Question: which of 11 crystals of space group Amm2 has a Debye temperature of 357.3 K, within 10.0 K? The Debye temperature is calculated for one candidate at a time with PBEsol in the unnamed code.

Below are the candidates with their volume per atom, obtained in earlier calculations.

| candidate | volume per atom (Å³) |
|---|---|
| Ta2NbCN2 | 11.448 |
| Cu2AuSn | 15.638 |
| W2SiGe3 | 14.519 |
| Sr2HfTiO6 | 12.992 |
| Zr2TeSe | 21.263 |
| AlIn3BiAs3 | 28.976 |
| Pd5PtSi3 | 13.982 |
| La2AlSi | 26.333 |
| Ga4As3P | 21.986 |
| In4AsP3 | 26.059 |
| La2SiGe | 25.350 |

Among crystals of space group Amm2, a larger volume per atom has mostly gone with a lower Debye temperature in earlier results, and the search uses this as a guide. Run 1: La2SiGe, with 286.5 K. The value is below target. A smaller volume per atom should help, so Ga4As3P (volume per atom 21.986 Å³) was run next and gives 354.2 K. That matches the target of 357.3 K, and the search ends after two runs.